# Effect of biaxial strain in the (001) plane on the density of KCdSb (P4/nmm)

The question is which biaxial strain in the (001) plane brings the density of KCdSb (P4/nmm) to 4.91 g/cm³, within 0.01 g/cm³. It is answered with PET-MAD-S 1.6 in UPET 0.3.1. The data set covers -3, -2, -1 and 0 % and no other settings.

Run 1 is at 0 %. The result is 4.73 g/cm³. Because stretching a crystal usually lowers its density, a value that is too low calls for a move to -2 %. The run with -2 % gives 4.85 g/cm³. A linear estimate from the last two runs gives about -3.0 %. We run at the nearest setting, -3 %, and get 4.91 g/cm³. The target is met within the tolerance. The search ends after three runs.